At which biaxial strain in the (111) plane does the Fermi velocity of Li2InNi (F-43m) reach 6.98 ×10⁵ m/s, within 0.02 ×10⁵ m/s? We answer this with calculations using PBE in FLEUR MaX-R8.1. The crystal structures themselves come from an earlier relaxation with PBEsol, a separate method. The available settings are -2.4, -1.2, 0, +1.2 and +2.4 %, and runs can only be done at these values.

We start at 0 % and get 6.85 ×10⁵ m/s. The result is too low, but a single run does not show which way to move. A second run at +1.2 % gives 6.75 ×10⁵ m/s.

If we draw a straight line through the last two results, it hits the target at about −1.6 %. We run the nearest available setting, −1.2 %, and get 6.92 ×10⁵ m/s. Following a straight line through the last two runs, the target should be at about −2.0 %. So we try −2.4 %, the nearest available setting, and get 6.97 ×10⁵ m/s. We have hit the target of 6.98 ×10⁵ m/s closely enough, so no more runs are needed. In total the search took four runs.